Among 15 crystals that contain arsenic, a crystal with a band gap of 1.342 eV, to within 0.090 eV, was sought. Candidates were calculated one after another with PBEsol, using FLEUR MaX-R8.1. Structural relaxation had been carried out separately, with r2SCAN, prior to these calculations. The candidates are listed below together with their mean atomic mass, which was known in advance.

\begin{tabular}{lrr}
\hline
candidate & structure & mean atomic mass (u) \\
\hline
Ga3InAs4 & Pm-3m & 78.0 \\
SrAs2O6 & P-31m & 37.1 \\
Nb2AsC & P6\_3/mmc & 68.2 \\
Ca2MgAsN & P4/mmm & 38.7 \\
CaAlAsO & P6\_3mc & 39.5 \\
Al2AsP & Cm & 40.0 \\
Ga2InAs3 & P3m1 & 79.8 \\
Ba2TaAsO6 & Fm-3m & 62.7 \\
Y4As2S3 & P-6m2 & 66.8 \\
AlGaSbAs & P3m1 & 73.3 \\
LaNi2As2 & I4/mmm & 81.2 \\
BaCdAsF & P4/nmm & 85.9 \\
In4SbAs2P & P-42m & 95.2 \\
Al2In2SbAsP2 & Pm & 67.8 \\
Al2AsP & Pmn2\_1 & 40.0 \\
\hline
\end{tabular}

Earlier work on crystals that contain arsenic had shown a general tendency for a higher mean atomic mass to accompany a smaller band gap, and the search followed this tendency.

The search began with Al2In2SbAsP2, which gave a band gap of 0.338 eV.

The value lay below the target, so the search moved to a lower mean atomic mass. For Al2AsP (Cm), with 40.0 u, the calculation gave 1.322 eV.

This crystal matched the target of 1.342 eV, and the search ended after two runs.